To find which of 12 crystals that contain selenium has a Young's modulus of 83 GPa within 2 GPa, I calculated the Young's modulus for one candidate at a time with Stillinger-Weber in LAMMPS.

Previous calculations have already provided the volume per atom of all candidates, as shown here:

| candidate | structure | volume per atom (Å³) |
|---|---|---|
| Zn2Cd2HgSeS4 | Cm | 23.5 |
| Hg5Te3Se2 | Cm | 31.4 |
| Zn2Cd3Te2Se2S | Cm | 27.2 |
| Zn4TeSe2S | P-42m | 23.6 |
| Zn4TeSe2S | I-42m | 23.5 |
| Hg6Te4SeS | C222 | 31.2 |
| Zn4TeSe3 | P-43m | 24.3 |
| Cd5HgSe3S3 | P3m1 | 26.3 |
| Zn4Te2SeS | P3m1 | 24.9 |
| ZnCdSeS | R3m | 23.8 |
| ZnCd2HgSe2S2 | R3m | 25.1 |
| Zn6TeSe3S2 | C2 | 22.8 |

Earlier results for crystals that contain selenium show that those with a larger volume per atom mostly have a lower Young's modulus. That is a useful guide when choosing the next candidate.

1. First up is Zn6TeSe3S2, with a Young's modulus of 87 GPa.
2. That is too high, so the next candidate should have a larger volume per atom: Zn2Cd2HgSeS4, with 23.5 Å³. It gives 88 GPa.
3. With Zn2Cd2HgSeS4 the value went the wrong way, which shows that the volume per atom is not the only factor. We are above the target, so I chose Zn4TeSe3, which has a larger volume per atom (24.3 Å³). The calculation gives 86 GPa.
4. The linear estimate through the last two runs is a volume per atom near 25.5 Å³. The best match left is ZnCd2HgSe2S2, with 25.1 Å³, giving 84 GPa.

So this crystal is the one, found after four runs.